## On the strain along [001] under uniaxial stress required for a prescribed transverse strain of Cu2AuAsSe3S (Cm)

Using VASP at the PBE level, we search for the strain along [001] under uniaxial stress at which the transverse strain of Cu2AuAsSe3S (Cm) equals −1.123 % within 0.100 %. In the present work, only the settings -3, -1.5, +1.5 and +3 % were accessible to calculation.

The first run, at −1.5 %, gives 0.537 %. The value obtained so far is too high. Since a crystal that is stretched in one direction usually shrinks across it, the next run used +1.5 %, which gave −0.578 %. A linear estimate from the last two runs gives about +3.0 %. The nearest setting that can be used is +3 %, yielding −1.164 %. The value thus meets the target of −1.123 % within the stated tolerance, and the search ends here after three runs.